### Selecting from crystals that contain sodium a crystal of given density

The question here is which of 11 crystals that contain sodium has a density of 6.112 g/cm³, within 0.200 g/cm³. The density is calculated with PBE in VASP, for one candidate at a time. The table below lists the mean atomic mass, already known, for each of the candidates.

| candidate | mean atomic mass (u) |
|---|---|
| Na3LiBrCl3 (R3m) | 33 |
| Na3SbSe2S2 (Fmm2) | 52 |
| NaH2N (Fddd) | 10 |
| NaS2N (Imm2) | 25 |
| NaSbO2 (C2/c) | 44 |
| NaBiTe2 (P4/mmm) | 122 |
| Na6AgAuO4 (Cmmm) | 42 |
| Na2CoNiAs2 (P-4m2) | 52 |
| Na2CeTe2F (Cmmm) | 77 |
| NaAuCl2 (P4/mmm) | 73 |
| BaNaAl8 (Cmmm) | 38 |

For crystals that contain sodium, earlier results suggest a simple guide: a higher mean atomic mass usually comes with a higher density. The choice of candidates follows this rule.

1. A first calculation, for Na6AgAuO4, gives 3.762 g/cm³.
2. Being too low, this points towards a higher mean atomic mass. The candidate Na2CeTe2F, with a mean atomic mass of 77 u, gives 3.990 g/cm³.
3. The value is below the target, and the next candidate is therefore NaBiTe2, whose mean atomic mass of 122 u is higher. Its result is 6.242 g/cm³.

That agrees with 6.112 g/cm³ within the tolerance, so this crystal is the one we were looking for.